The question is which of 9 crystals of three elements reaches a minimum direct gap of 4.8 eV within 0.2 eV. Each candidate gets its own PBEsol0 calculation in VASP.

For reference, here is the volume per atom of every candidate from earlier calculations.

| candidate | structure | volume per atom (Å³) |
|---|---|---|
| Sc6AsN5 | P31m | 15.477 |
| Mg2ZnO3 | I4/mmm | 9.243 |
| Ga3InAs4 | P-43m | 23.379 |
| MgSiAs2 | I-42d | 22.859 |
| Ga3InSb4 | P-43m | 29.271 |
| Al6AsN5 | P31m | 11.688 |
| Mg2CdO3 | I4/mmm | 10.622 |
| CaSiAs2 | I-42d | 23.397 |
| In6AsN5 | P31m | 16.670 |

In earlier results for crystals of three elements, the volume per atom and the minimum direct gap mostly move in opposite directions, with a larger volume per atom usually meaning a smaller minimum direct gap. This guides my choice. I start with CaSiAs2, which gives 2.6 eV. That is too low, so I take a crystal with a smaller volume per atom: In6AsN5, with 16.670 Å³. It gives 1.1 eV. The result for In6AsN5 moved away from the target, against the rule of thumb, so the volume per atom is not all that counts. I continue the search. To bring the value up I go to a smaller volume per atom: Mg2ZnO3 at 9.243 Å³ gives 6.0 eV. The last two results define a straight line that reaches the target at a volume per atom of about 11.062 Å³. Of the candidates not yet calculated, Mg2CdO3 (10.622 Å³) is closest, and its result is 4.9 eV. This crystal meets the target within the tolerance, and I stopped after four runs.